# Crystals of space group R-3m that contain nitrogen: screening for a target effective electron mass

Among 10 crystals of space group R-3m that contain nitrogen, a crystal with an effective electron mass of 0.32 mₑ is sought, within a tolerance of 0.01 mₑ. Each candidate is calculated in turn, with WC in FLEUR. The structures used here are those obtained from a relaxation with PBEsol. For each candidate, the minimum direct gap is available from earlier work and is summarised here.

| candidate | minimum direct gap (eV) |
|---|---|
| Sc3Ga2N5 | 1.55 |
| ScInN2 | 2.53 |
| YSc2In2N5 | 1.78 |
| Y2In5N7 | 0.83 |
| YScAl2N4 | 1.51 |
| Sc3Al2N5 | 1.46 |
| YSc2Ga2N5 | 1.52 |
| YSc2Al2N5 | 1.35 |
| SiGe5N8 | 2.12 |
| Sc2AlInN4 | 2.05 |

Earlier results for crystals of space group R-3m that contain nitrogen show that those with a larger minimum direct gap mostly have a larger effective electron mass. This trend guides the choice of candidates here. The first calculation, for Sc2AlInN4, yielded 0.52 mₑ. Too high. Following the rule of thumb, Sc3Al2N5 was chosen next for its smaller minimum direct gap of 1.46 eV, and it gave 0.32 mₑ. The result matches the target of 0.32 mₑ, so this is the crystal that was looked for. The search took two runs.